Which of 12 crystals that contain gallium has a band gap of 0.34 eV within 0.07 eV? The band gap is calculated with PBE+D4 in VASP, one candidate at a time.

Earlier calculations give the following values of mean nearest-neighbour distance for the candidates.

| candidate | structure | mean nearest-neighbour distance (Å) |
|---|---|---|
| GaInAsP | I2_12_12_1 | 2.442 |
| GaCuTeSe | P4/mmm | 2.702 |
| AlGaIn2Se6 | P-6m2 | 2.570 |
| AlGaIn2S6 | P-6m2 | 2.431 |
| GaAs | zinc blende | 2.453 |
| GaAlN2 | Pmc2_1 | 1.901 |
| Ga3InAs2P2 | Fmm2 | 2.411 |
| AlGaSbAs | P3m1 | 2.510 |
| Al2GaCu2 | P3m1 | 2.449 |
| Ga2PN | P3m1 | 2.067 |
| GaSe | NiAs type | 2.738 |
| AlGaIn2O6 | P-6m2 | 1.970 |

For crystals that contain gallium, earlier results indicate that the band gap is mostly smaller where the mean nearest-neighbour distance is larger. This guides the choice.

The first candidate, GaInAsP, gives 0.54 eV. Too high. The next candidate has a larger mean nearest-neighbour distance: AlGaSbAs, at 2.510 Å, gives 0.29 eV. The search therefore ends here, with this crystal as the one sought.